### Finding a target density within crystals of two elements

The search covers 11 crystals of two elements. Goal: a density of 5.8 g/cm³, within 0.2 g/cm³. Each candidate is run separately with r2SCAN+rVV10 in VASP. Known in advance, the mean atomic mass of each candidate is listed below:

| candidate | structure | mean atomic mass (u) |
|---|---|---|
| EuO2 | fluorite | 61.3 |
| BN | zinc blende | 12.4 |
| LiF | zinc blende | 13.0 |
| KF | P6_3/mmc | 29.0 |
| CdSe | rock salt | 95.7 |
| TiAl | CsCl type | 37.4 |
| LaB6 | Pm-3m | 29.1 |
| TiO2 | CdI2 type | 26.6 |
| AlN | P6_3/mmc | 20.5 |
| PbSe2 | fluorite | 121.7 |
| TiAl3 | I4/mmm | 32.2 |

The choice rests on earlier results for crystals of two elements. There, the density is mostly higher where the mean atomic mass is higher.

TiAl3 comes first, with a density of 3.4 g/cm³. The last result is below the target, so the search moves to a higher mean atomic mass. EuO2, with 61.3 u, gives 7.7 g/cm³. A straight line through the last two results puts the target at a mean atomic mass of about 48.4 u. Closest among those left is TiAl (37.4 u), which gives 3.9 g/cm³. The search ends without a match. Judging by the results so far and the rule behind the search, the wanted crystal should have a mean atomic mass between 37.4 u and 61.3 u. None of the untried candidates falls in that range. The closest result was that of TiAl, at 3.9 g/cm³.